The goal was to find, among 11 crystals of space group Imm2 that contain nitrogen, a crystal with a longitudinal speed of sound of 7.4 km/s, give or take 0.2 km/s. Candidates were calculated one by one with PET-OMat-S in UPET.

The table gives the mean atomic mass of each candidate, known in advance.

```
candidate   mean atomic mass (u)
In7As2P3N2                  76.8
Hf2NbCN2                    81.7
Ga7As2P3N2                  54.2
Ga5P4N                      48.7
AlGaInN3                    42.3
B7As2P3N2                   24.7
Bi3N5                       87.1
AlGa2P2N                    40.4
ZrVN2                       42.5
Nb3CrN4                     48.3
Hf3MoN4                     85.9
```

Among crystals of space group Imm2 that contain nitrogen, a higher mean atomic mass had mostly gone together with a lower longitudinal speed of sound in earlier results. The search made use of this.

First came In7As2P3N2, and its longitudinal speed of sound turned out to be 4.5 km/s.

The result fell short, so a crystal with a lower mean atomic mass came next. AlGa2P2N, at 40.4 u, gave 6.7 km/s.

A linear estimate from the last two results pointed to a mean atomic mass of roughly 28.8 u. The closest candidate left was B7As2P3N2 (24.7 u), which gave 9.2 km/s.

That was where the search stopped. Both the earlier results and the guiding rule pointed to a mean atomic mass between 24.7 u and 40.4 u, but none of the remaining candidates sat in that window. AlGa2P2N had come closest, at 6.7 km/s.